Screening crystals of four elements for a wanted transverse speed of sound

Out of 10 crystals of four elements, we want the one with a transverse speed of sound of 3.0 km/s within 0.1 km/s. The transverse speed of sound comes from PBEsol calculations in VASP, done candidate by candidate.

Each candidate's mean atomic mass is known in advance and given below.

```
candidate   structure  mean atomic mass (u)
Sc2GaInO6          Cm                 37.04
Al5GaP2N4        P31m                 26.88
CsKCdSe2        P-4m2                 88.47
Mg2SiGeO6          Cc                 24.53
Al2InAs2N       I-4m2                 55.44
AlGa3SbAs3       Pmm2                 72.83
Na2YSe2F         Cmmm                 51.97
Sc2GaCu3O6       C2/m                 37.19
AlGaBiP          Pmm2                 84.16
Mg2ZnCdO4        R-3m                 36.30
```

To pick candidates we lean on earlier results for crystals of four elements: those with a higher mean atomic mass mostly have a lower transverse speed of sound. We start with Al2InAs2N, which gives 2.7 km/s. To bring the value up we choose a lower mean atomic mass: Na2YSe2F has 51.97 u and gives 2.6 km/s. With Na2YSe2F we went further from the target instead of closer. The mean atomic mass clearly does not decide everything, but we continue. Since we fell short, we look for a lower mean atomic mass. Sc2GaCu3O6, at 37.19 u, gives 3.1 km/s. The result lies within the tolerance, so this crystal is the one we wanted.